A crystal with the wanted density among crystals that contain hydrogen

Which of these 12 crystals that contain hydrogen has a density of 1.216 g/cm³, within 0.300 g/cm³? The density is calculated with r2SCAN in the unnamed code, one candidate at a time. We already have the mean atomic mass for all candidates, as shown here:

```
candidate	structure	mean atomic mass (u)
NaLi3H8N4	C2	6.74
SnAs2H5CI3	Amm2	55.53
Li4HN	I4_1/a	7.13
CrHO2	Pnma	21.25
La2HS2F	P-6m2	60.32
Cs2PtH3F3	Fmm2	57.88
VH	rock salt	25.98
MgTeH2O5	C2/c	25.99
NaLi3H8Cl4O4	C2/m	12.88
Ag2H	CdI2 type	72.25
Cd2AsH	P4/mmm	75.19
ZnPb2H6	I4/mmm	53.98
```

In earlier results for crystals that contain hydrogen, the ones with a higher mean atomic mass have mostly had a higher density too. We use this to pick the next candidate.

The first candidate is Ag2H, with a density of 9.550 g/cm³.

Too high. We move to a lower mean atomic mass and try Li4HN (7.13 u), which gives 1.238 g/cm³.

That matches the target of 1.216 g/cm³, so the search ends here.